The question is at which strain along [0001] under uniaxial stress the volume per atom of Mg4SiSnO8 (P3m1) reaches 11.840 Å³, within 0.004 Å³. Calculations with MACE-MPA-0 in MACE answer it. The set of accessible settings is limited to 0, +0.5, +1 and +1.5 %.

The first setting is +0.5 %. It yields 11.779 Å³. The last result was too low. It follows from physics that stretching a crystal usually gives it more volume. The search accordingly proceeds to +1 %. The run gives 11.808 Å³. A linear estimate from the last two runs gives about +1.55 %. The closest setting available is +1.5 %. The run there gives 11.838 Å³. The condition is fulfilled. No further runs are needed.